Finding a crystal with a chosen volume per atom among crystals that contain magnesium

Among 11 crystals that contain magnesium, we want the one that reaches a volume per atom of 11.15 Å³, within 0.60 Å³. We compute the volume per atom with r2SCAN in GPAW, one crystal after another. For each candidate, the mean atomic mass is already known. Here it is:

```json
[
  {"candidate": "Mg2ZnHgTe3S (Pmm2)", "mean atomic mass (u)": 91.2},
  {"candidate": "KYMgH6 (P3m1)", "mean atomic mass (u)": 17.6},
  {"candidate": "MgGeP2 (P3m1)", "mean atomic mass (u)": 39.7},
  {"candidate": "LiMgSb (half-Heusler)", "mean atomic mass (u)": 51.0},
  {"candidate": "Mg2Cu (P6_222)", "mean atomic mass (u)": 37.4},
  {"candidate": "Mg2SiGeO6 (Cm)", "mean atomic mass (u)": 24.5},
  {"candidate": "Mg3HgTe2Se2 (Pmmm)", "mean atomic mass (u)": 85.8},
  {"candidate": "Mg3ZnO4 (P-6m2)", "mean atomic mass (u)": 25.3},
  {"candidate": "MgAl2GeC (P3m1)", "mean atomic mass (u)": 32.6},
  {"candidate": "MgHg2S3 (P3m1)", "mean atomic mass (u)": 86.9},
  {"candidate": "LiMgHg (half-Heusler)", "mean atomic mass (u)": 77.3}
]
```

Here the mean atomic mass helps us. For crystals that contain magnesium, earlier results show that a higher mean atomic mass mostly means a larger volume per atom, so we pick candidates accordingly.

The first candidate is Mg2ZnHgTe3S, which gives 29.81 Å³.

The result is above the target, so we go for a lower mean atomic mass. With KYMgH6, at 17.6 u, we get 10.65 Å³.

Here we find it: this is the crystal we are after.